### Finding the strain along [110] under uniaxial stress that gives HfO2 (rutile) a chosen density

This section describes a search for the strain along [110] under uniaxial stress that brings the density of HfO2 (rutile) to 9.200 g/cm³, within a tolerance of 0.010 g/cm³. All runs used PBEsol in the unnamed code. Runs could be performed only at 0, +1, +2 and +3 %.

Starting at 0 %, we obtain 9.335 g/cm³. Our value is too high. We know that stretching a crystal usually lowers its density, so the next setting to try is +1 %, and it yields 9.267 g/cm³. The linear estimate based on the last two runs is about +2.0 %. At +2 %, the nearest setting available, the result is 9.199 g/cm³. This is within the tolerance of the target, and the search ends here.

To make the procedure easier to follow, the runs described above are listed here in the order they were made.

| strain (%) | density (g/cm³) |
|---|---|
| 0 | 9.335 |
| 1 | 9.267 |
| 2 | 9.199 |